**Dependence of the volume per atom of AlGaB2N4 (R3m) on pressure**

The aim is to find the pressure for which AlGaB2N4 (R3m) has a volume per atom of 8.33 Å³, to within 0.01 Å³. Calculations with r2SCAN-L, carried out in VASP, serve this purpose. Calculations can be performed only at the following settings: 0, 3, 6 and 9 GPa.

An initial calculation at 0 GPa yields 8.43 Å³.
The result so far is too high. The relation that pressure lowers the volume per atom determines the side on which the search continues, and the calculation at 3 GPa yields 8.33 Å³.
The value falls within the accepted tolerance, which brings the search to an end after two runs.